A target band gap of 1.012 eV, with a tolerance of 0.020 eV, is set for K3Sb (P6_3/mmc). The required pressure is located by calculations with r2SCAN in GPAW. No settings other than 0, 1, 2 and 4 GPa can be used for runs.

The first run, at 0 GPa, gives 0.811 eV.

2 GPa was chosen next and gave 0.998 eV. It was selected because the first run, made at an extreme setting, gave a value that was too low, which leaves only the settings on one side. With this, 1.012 eV is reached within the tolerance, and no further setting is tried.